### How to find the pressure that gives HfVSiC (R3m) a wanted mean nearest-neighbour distance

Here we search for the pressure that gives HfVSiC (R3m) a mean nearest-neighbour distance of 2.2305 Å, with a tolerance of 0.0030 Å, by running PBEsol calculations in CP2K. Runs are available at 0, 5, 10 and 20 GPa and at no other settings.

To begin, we try 20 GPa. The result is 2.1695 Å. The value so far is too low. We know that pressure usually brings the atoms closer together, so the next setting to try is 5 GPa. It gives 2.2127 Å. A straight line through the last two runs reaches the target at about −1.2 GPa. The nearest available setting is 0 GPa, which gives 2.2303 Å. We are now close enough to the target of 2.2305 Å, and the search is complete after three runs.